The aim is to find the thickness of a film with (110) faces for which W (bcc) has a density of states near the Fermi level of 0.762 states/eV per atom, to within 0.010 states/eV per atom. Calculations with PBE, carried out in GPAW, serve this purpose. Only the settings 4.5, 6.8, 9 and 11.3 Å are accessible to calculation.

At 6.8 Å, the first run produces a value of 0.908 states/eV per atom.

The result lies above the target. Since one run alone does not show which way to go, a further calculation follows at 9 Å. It yields 0.761 states/eV per atom. This agrees with the target within the tolerance, so no further calculation is required.